Identification of a crystal with a target ionisation energy among films with (110) faces

Which of 8 films with (110) faces has an ionisation energy of 5.0 eV, within 0.1 eV, was determined by calculating the ionisation energy of the candidates one by one with PBEsol in VASP 6.6.1. The structures used here were obtained from a preceding relaxation with LDA. Values of the band gap are available from earlier calculations for all candidates and are collected in the following table.

```
candidate        crystal structure                    film  band gap (eV)
GaAs(110)                     Pa-3                  12.2 Å           0.21
Zn2Ge2As3P(110)                  –   8 Å, P at the surface           0.40
TiO2(110)                   rutile                   9.6 Å           1.44
ZrO2(110)                 I4_1/amd                   7.0 Å           3.33
ZnGeAs2(110)                     –  8 Å, As at the surface           0.32
SrF2(110)                 fluorite                  12.0 Å           5.68
RbKCl2(110)                 P4/mmm                   6.3 Å           4.90
AlAgTe2(110)                 I-42d                   8.8 Å           1.35
```

The choice of the next candidate was based on earlier results for films with (110) faces, according to which a larger band gap is mostly accompanied by a higher ionisation energy.

1. The first candidate was GaAs(110), for which an ionisation energy of 4.6 eV was obtained.
2. This result is too low, so a crystal with a larger band gap was chosen next: TiO2(110), whose band gap is 1.44 eV. It gave 7.4 eV.
3. Fitting a straight line to the last two results pointed to a band gap of about 0.39 eV. Next was Zn2Ge2As3P(110), with 0.40 eV, the nearest available. Result: 5.0 eV.

After three runs, Zn2Ge2As3P(110) was identified as meeting the target of 5.0 eV, with 5.0 eV.